For TiO2 (P4_2/mnm), the question is at which strain along [001] under uniaxial stress the volume per atom reaches 10.178 Å³, within 0.009 Å³. Calculations with Buckingham in LAMMPS answer it one run at a time. It helps to keep in mind that the calculations cover just -1.2, 0, +1.2 and +2.4 %, and nothing beyond these settings.

Starting at -1.2 %, the calculation returns 10.066 Å³.

The value so far is too low. Since stretching a crystal usually gives it more volume, the next setting to try is +1.2 %, on the side this points to. It gives 10.178 Å³. The value now falls within the accepted range around the target, so the search is complete after two runs.